Calculations with PBEsol in GPAW were used to find at which share of Si replaced by Mg the lattice parameter a of Si7Ge (Cm) came to 13.4975 Å, within 0.1000 Å. Runs were possible only at 0, 3.57, 7.14 and 14.29 %.

The first run, at 14.29 %, gave 13.7045 Å.

The value from the first run, made at the edge of the available settings, was too high. This left settings on one side only. 7.14 % came next and gave 13.1307 Å. Between the adjacent settings 7.14 % and 14.29 %, the result passed through 13.4975 Å without either value landing within the tolerance. The recorded best was 14.29 %, with 13.7045 Å. On a straight line between the two results, the target would be reached at about 11.7 %.